Worked example: a target Young's modulus among crystals that contain indium

Exercise: which of 10 crystals that contain indium has a Young's modulus of 63.75 GPa, within 7.00 GPa? The Young's modulus is calculated with MACE-MPA-0 in MACE 0.3.16, one candidate at a time.

Start from mean nearest-neighbour distance, known for each candidate from earlier calculations.

```json
[
  {"candidate": "In4B2Sb3As3", "structure": "C2", "mean nearest-neighbour distance (Å)": 2.3732},
  {"candidate": "Al2In2Sb3As", "structure": "Amm2", "mean nearest-neighbour distance (Å)": 2.6508},
  {"candidate": "AlGaInN3", "structure": "Cmc2_1", "mean nearest-neighbour distance (Å)": 1.9477},
  {"candidate": "InCuSnBi", "structure": "P3m1", "mean nearest-neighbour distance (Å)": 2.8192},
  {"candidate": "ZnInNiBi", "structure": "P3m1", "mean nearest-neighbour distance (Å)": 2.5935},
  {"candidate": "In6SbAs5", "structure": "P31m", "mean nearest-neighbour distance (Å)": 2.6933},
  {"candidate": "YIn4N5", "structure": "C2/m", "mean nearest-neighbour distance (Å)": 2.3216},
  {"candidate": "InCu9SnSb", "structure": "P4mm", "mean nearest-neighbour distance (Å)": 2.7278},
  {"candidate": "GaIn3As3P", "structure": "Amm2", "mean nearest-neighbour distance (Å)": 2.5424},
  {"candidate": "La2Sc8AlInN12", "structure": "C2/m", "mean nearest-neighbour distance (Å)": 2.1921}
]
```

Earlier results for crystals that contain indium show that a larger mean nearest-neighbour distance mostly goes with a lower Young's modulus. This guides the choice.

Candidate 1 is In6SbAs5, which gives 53.91 GPa. The result is below the target, so we move to a smaller mean nearest-neighbour distance and take Al2In2Sb3As, at 2.6508 Å. Result: 55.17 GPa. Since the value is too low, ZnInNiBi follows, its mean nearest-neighbour distance being smaller at 2.5935 Å. It yields 65.71 GPa. Its value matches 63.75 GPa within the tolerance, so this is the crystal looked for.